The question here is which of 10 crystals that contain scandium has a minimum direct gap of 0.7 eV, within 0.1 eV. The minimum direct gap is calculated with LDA in SIESTA 5.4.2, one candidate at a time. The table below lists the mean nearest-neighbour distance for each candidate, taken from earlier calculations.

```json
[
  {"candidate": "ScInO3", "structure": "I4/mcm", "mean nearest-neighbour distance (Å)": 2.090},
  {"candidate": "ScN", "structure": "P6_3/mmc", "mean nearest-neighbour distance (Å)": 2.118},
  {"candidate": "ScAlN2", "structure": "R-3m", "mean nearest-neighbour distance (Å)": 2.096},
  {"candidate": "ScGaInN3", "structure": "P3m1", "mean nearest-neighbour distance (Å)": 2.194},
  {"candidate": "LiScZr2O6", "structure": "C2/m", "mean nearest-neighbour distance (Å)": 1.996},
  {"candidate": "ScPbSe2I", "structure": "I-4m2", "mean nearest-neighbour distance (Å)": 2.744},
  {"candidate": "Sc3GaN4", "structure": "R-3m", "mean nearest-neighbour distance (Å)": 2.182},
  {"candidate": "YSc2Ga2N5", "structure": "R3m", "mean nearest-neighbour distance (Å)": 2.193},
  {"candidate": "YSc2InO6", "structure": "Cm", "mean nearest-neighbour distance (Å)": 2.056},
  {"candidate": "ScGe2SbS5", "structure": "P3m1", "mean nearest-neighbour distance (Å)": 2.601}
]
```

The choice was guided by earlier results for crystals that contain scandium, where those with a larger mean nearest-neighbour distance mostly had a smaller minimum direct gap.

1. The first calculation, for Sc3GaN4, gave 1.5 eV.
2. Since the result is above the target, I moved to a larger mean nearest-neighbour distance and took ScGaInN3 (2.194 Å), which gave 1.8 eV.
3. The result for ScGaInN3 did not follow the rule of thumb and moved away from the target. The mean nearest-neighbour distance is clearly not the only thing that matters, so I kept going. Since the result is above the target, I moved to a larger mean nearest-neighbour distance and took ScGe2SbS5 (2.601 Å), which gave 0.7 eV.

Since that is close enough to 0.7 eV, this crystal is the one the search was meant to find, and the search ends after three runs.